I looked for the biaxial strain in the (110) plane at which GeO2 (rutile) has a minimum direct gap of 3.22 eV, allowing 0.03 eV either way, and used TPSSh in VASP 6.6.1 for every run. The geometries were relaxed with r2SCAN in a separate step before I ran these calculations. The settings are limited to -2.25, -1.5, -0.75 and 0 %, so any run has to use one of them.

At 0 %, the first run gave 3.03 eV. Starting from the extreme setting gave a result below the target, so there was only one direction left to go. I moved to -1.5 %, and the result was 3.43 eV. Drawing a straight line through the last two results, I expected the target near -0.71 %. The closest setting I could use was -0.75 %, which gave 3.23 eV. Since this lies within the tolerance, no further runs were needed. The search took three runs in total.

I collect all the runs from this section in the following table, in the order in which they were made.

<table>
<tr><th>strain (%)</th><th>minimum direct gap (eV)</th></tr>
<tr><td>0</td><td>3.03</td></tr>
<tr><td>-1.5</td><td>3.43</td></tr>
<tr><td>-0.75</td><td>3.23</td></tr>
</table>